Goal: an effective electron mass of 0.393 mₑ (within 0.020 mₑ) for WMoO6 (single layer), to be reached by adjusting the strain along the line at right angles to a shortest lattice vector under uniaxial stress. All runs used PBE in GPAW. The runs were limited to -2, -1, 0, +1 and +2 %. No other settings were possible.

First run at +1 %: 0.613 mₑ. Too high. With only one point the direction was not known, so a second run followed at -1 %, giving 0.464 mₑ. The last two results, joined by a straight line, put the target near -2.0 %. The next run was at -2 %, the closest available, and gave 0.386 mₑ. The result lay within the tolerance, so the search stopped there.